The task is to find, among 12 crystals of space group Cm, one with an effective electron mass of 0.20 mₑ ± 0.05 mₑ. Candidates are calculated one after another with PBE in the unnamed code.

Before the search starts, the minimum direct gap of the candidates is already available from earlier calculations. The values are collected here.

| candidate | minimum direct gap (eV) |
|---|---|
| Zn2Al3InO8 | 2.12 |
| Sc2AlInN4 | 1.61 |
| GePb4Te2Se3 | 0.48 |
| Zn7HgSe2S6 | 1.18 |
| Lu2TaPO8 | 3.37 |
| MgHfO3 | 3.72 |
| ScAlIn2N4 | 1.14 |
| MgCd4Te4S | 0.81 |
| Cd6TeSe2S3 | 0.44 |
| LaYTa2S8 | 0.64 |
| ZnSiO3 | 0.80 |
| HfGe2SnO8 | 2.50 |

Among crystals of space group Cm, a larger minimum direct gap has mostly gone together with a larger effective electron mass in earlier results. The search uses this as a guide.

1. The first run is for Zn2Al3InO8 and gives 0.28 mₑ.
2. The value is too high. We move to a smaller minimum direct gap and take Sc2AlInN4 (1.61 eV), which gives 0.53 mₑ.
3. The rule of thumb fails for Sc2AlInN4, whose result moved away from the target. The minimum direct gap is not all that counts, and further candidates are tried. Because the last result exceeds the target, MgCd4Te4S is taken next for its smaller minimum direct gap of 0.81 eV. Its result is 0.09 mₑ.
4. A straight line through the last two results puts the target at a minimum direct gap of about 1.01 eV. Of the remaining candidates, ScAlIn2N4 comes nearest (1.14 eV), and it gives 0.18 mₑ.

With this the search is complete. This crystal meets the target of 0.20 mₑ within the tolerance.